Using SevenNet-l3i5+D3(BJ) in SevenNet, we looked for the share of Hg replaced by Cd at which the lattice parameter a of HgTe (zinc blende) comes to 6.5259 Å, allowing a deviation of 0.0010 Å. Calculations are available only at 0, 25, 50, 75 and 100 %, so the answer is limited to these settings.

A first calculation at 75 % yields 6.5334 Å.

This is too high, and since one run does not show which way to go, we made a second run at 100 %, which gives 6.5263 Å.

With this the target of 6.5259 Å is met within the tolerance, and the search is complete.